The task is to find the biaxial strain in the (0001) plane that brings the volume per atom of Al2Cu (CdI2 type) to 15.00 Å³, within 0.04 Å³. Each run is a calculation with PBE in VASP 6.6.1. Only the settings -1.2, 0, +1.2 and +2.4 % can be computed. Values between them are not available.

The first setting is −1.2 %. It gives 14.50 Å³. The current value is too low. We recall that stretching a crystal usually gives it more volume. This points to +1.2 % as the next setting, and the calculation gives 15.02 Å³. This is within the tolerance. No further run is needed.